Finding the pressure that gives LaCu2 (P6/mmm) a chosen product of resistivity and mean free path

Using PBEsol in Quantum ESPRESSO 7.5, we will search for the pressure at which the product of resistivity and mean free path of LaCu2 (P6/mmm) comes to 10.590 ×10⁻¹⁶ Ω m², allowing a deviation of 0.020 ×10⁻¹⁶ Ω m². For this question, the allowed settings are 0, 1.5, 3, 4.5 and 6 GPa. A run at any other setting is not possible.

The first calculation, at 0 GPa, gives 11.007 ×10⁻¹⁶ Ω m². With the first run at the end of the range and its value too high, the settings on one side are all that is left. The run with 3 GPa gives 10.642 ×10⁻¹⁶ Ω m².

Since the last step helped but did not go far enough, we continue to 6 GPa, which yields 10.491 ×10⁻¹⁶ Ω m². Next, we draw a straight line through the last two points. It meets the target near 4.0 GPa, so we run at 4.5 GPa, the closest setting, and get 10.600 ×10⁻¹⁶ Ω m². We are now within the tolerance, which ends the search after four runs.